## Identifying one of the crystals of space group R3 with a specified minimum direct gap

Among 9 crystals of space group R3, a crystal with a minimum direct gap of 3.633 eV is sought, within a tolerance of 0.100 eV. Each candidate is calculated in turn, with r2SCAN in VASP 6.6.1.

For each candidate, the volume per atom is available from earlier work and is summarised here.

| candidate | volume per atom (Å³) |
|---|---|
| Ru4SiGe3 | 14.009 |
| ScGa2InO6 | 10.881 |
| AlCoBi2O6 | 11.039 |
| Ag3SI | 23.583 |
| Ge7C5 | 13.703 |
| Li2HfTeO6 | 10.508 |
| In5BN6 | 13.446 |
| AlGa2InO6 | 10.053 |
| AlFe2BiO6 | 10.955 |

Among crystals of space group R3, a larger volume per atom has in earlier results mostly gone with a smaller minimum direct gap, and the selection is made accordingly. Starting with Li2HfTeO6, the result was 4.333 eV. As the value is too high, the search moved to a larger volume per atom, choosing In5BN6 (13.446 Å³). The calculation gave 0.470 eV. Drawing a straight line through the previous two results pointed to a volume per atom of about 11.040 Å³. Among those left, AlCoBi2O6 (11.039 Å³) was closest. Its result was 1.625 eV. The result falls short of the target. The next candidate is therefore ScGa2InO6, whose volume per atom is smaller at 10.881 Å³. Its result was 3.652 eV. The result matches the target of 3.633 eV, so this is the crystal that was looked for. The search took four runs.